## Search over biaxial strain in the (0001) plane for a target maximum zone-centre phonon frequency without LO shift in GaInTeSe (R3m)

Calculations with PBE+D4 in CP2K 2026.2 were used to determine at which biaxial strain in the (0001) plane the maximum zone-centre phonon frequency without LO shift of GaInTeSe (R3m) comes to 247 cm⁻¹, within 1 cm⁻¹. Runs are available at 0, +0.5, +1 and +1.5 % and at no other settings, which means the setting in question can only be one of these.

The initial run is made at 0 % and gives 259 cm⁻¹. With the first run placed at an extreme setting and its result too high, the remaining choices all lay on one side of it. The search therefore continued with +1 %, and the result there was 252 cm⁻¹.

From a straight line through the last two runs, the target should be reached at about +1.71 %. The next run is therefore made at +1.5 %, the nearest setting available, and gives 246 cm⁻¹. That is close enough to 247 cm⁻¹ to fall within the tolerance, and no further runs were needed.

The following table gathers these runs, ordered as they were performed.

```
strain (%)	max. phonon at Γ, no LO shift (cm⁻¹)
0	259
1	252
1.5	246
```